This section looks for the biaxial strain in the (001) plane that gives TiN (rock salt) an in-plane stress of 9.73 GPa, within 1.00 GPa. All runs use AM05 in SIESTA. Calculations are available only at -1.5, -0.75, +0.75 and +1.5 %.

A first calculation at -1.5 % yields -11.34 GPa. A result that is too low calls for a change of setting. The change is chosen because more stretching needs more tensile stress. -0.75 % is taken next. It yields -5.35 GPa. The value moved toward the target but did not reach it. A run further on, at +0.75 %, gives 5.14 GPa. The straight line through the last two points gives +1.41 %. The nearest possible setting is +1.5 %. There the value is 9.97 GPa. This is within the tolerance. The search ends here.